For NiCl2 (R-3m), which pressure gives a lattice parameter c of 15.79 Å, within 0.06 Å? We answer this with calculations in UPET, using PET-OMat-S+D3(BJ). A run may be requested at 0, 1.5, 3 and 4.5 GPa, but not at any other setting.

We begin at 1.5 GPa, which gives 16.40 Å. So far the result is too high. Given that pressure usually shortens the lattice parameters, the setting on the side indicated is 4.5 GPa, and it yields 15.75 Å. Since this is close enough to 15.79 Å, the search ends at this point.